Which biaxial strain in the (0001) plane gives TaMoTe2Se2 (P-6m2) a density of states near the Fermi level of 0.788 states/eV per atom, within 0.009 states/eV per atom? Calculations with rev-vdW-DF2 in Quantum ESPRESSO 7.5 will tell us. Before guessing, remember that the setting can only be 0, +1.2, +2.4 and +3.6 %, because those are the runs we are able to do.

Our first run is at +1.2 %, and it returns 0.698 states/eV per atom. That's too low, and from one run we can't tell which way to move, so the next run is at +2.4 %. It gives 0.629 states/eV per atom. If the change were linear, the target would be at about -0.4 %. Nearest to that is 0 %, and the run there gives 0.784 states/eV per atom. So we are within the tolerance of the target and can stop here.